The aim of this search is to find the strain along [1-100] under uniaxial stress at which the volume per atom of MgZnO2 (P-6m2) reaches 11.139 Å³, within 0.005 Å³. The question is answered with PBEsol calculations in GPAW. Runs can be carried out only at -2, -1, 0, +1 and +2 %, so the answer has to be found among these settings.

As a starting point, a run at +2 % yields 11.236 Å³. So far the value is too high. Since stretching a crystal usually gives it more volume, the next setting should lie on the side that corrects this, and +1 % was chosen. It gave 11.214 Å³.

The last two runs define a straight line that crosses the target at about -2.4 %. Of the available settings, -2 % is closest, and it yields 11.139 Å³. With this result the target of 11.139 Å³ is met within the tolerance, and the search ends.